**Tuning the minimum direct gap of KLaSn2O6 (P4/mmm) through the pressure**

The minimum direct gap of KLaSn2O6 (P4/mmm) depends on the pressure. We look for the pressure that gives 1.97 eV, within 0.03 eV. For this we run PBE calculations in CP2K. Only a fixed set of settings is available. These are 0, 2.5, 5, 7.5 and 10 GPa.

At 0 GPa, the first run gives 1.43 eV. The first run sits at one end of the available settings. Its value is too low. Settings on one side remain to be tried. Next comes 2.5 GPa, with a result of 1.62 eV. A straight line through the last two runs reaches the target at about 7.1 GPa. The nearest available setting is 7.5 GPa. It gives 1.97 eV. The value lies within the tolerance. We stop after three runs.